I looked for the biaxial strain in its plane at which the film height of ZrHfS4 (single layer) comes to 2.696 Å, within 0.010 Å, using PBEsol in VASP. Runs are possible only at 0, +1.5, +3 and +6 %.

The first setting is +3 %. The result is 2.806 Å. Too high. One point does not tell which way to move, so the next run is at 0 % and gives 2.913 Å.

The linear estimate from the last two runs is about +6.1 %. The closest setting available is +6 %, giving 2.693 Å. That is close enough to 2.696 Å, so no further runs are needed.